# Picking a crystal by its density among crystals that contain zinc

Out of 14 crystals that contain zinc, we want the one with a density of 2.86 g/cm³, give or take 0.20 g/cm³. Each candidate gets its own PBE run in VASP 6.6.1.

The table lists the mean atomic mass for each candidate. We have those numbers already.

| candidate | structure | mean atomic mass (u) |
|---|---|---|
| SmZn3I2 | R-3m | 100.05 |
| ZnCd2Se2S | P6/mmm | 80.03 |
| ZnBe2Se3 | P6_3/mmc | 53.39 |
| MgZn4O | P4mm | 50.30 |
| Li3Zn2 | Cmmm | 30.32 |
| CdZnS2 | R3m | 60.48 |
| ZnBe3Se | Cm | 34.28 |
| Mg2ZnTeS2 | Cmmm | 50.95 |
| ZnBe2Se3 | Cmmm | 53.39 |
| Zn3Bi2 | P4mm | 122.82 |
| ZnOs3 | Cu3Au type | 159.02 |
| ZnBrF5 | P4/mmm | 34.32 |
| ZnS3 | P6_3/mcm | 40.39 |
| Zn3S5 | P3m1 | 44.55 |

Earlier results on crystals that contain zinc tell us something. Mean atomic masses and densities mostly rise together there. A higher mean atomic mass points to a higher density. That guides the search.

For ZnBe2Se3 (P6_3/mmc), the density is 5.35 g/cm³. That's our starting point.

That's above the target. We go for a lower mean atomic mass: Li3Zn2, with 30.32 u. Result: 2.92 g/cm³.

This crystal fits. The search ends here.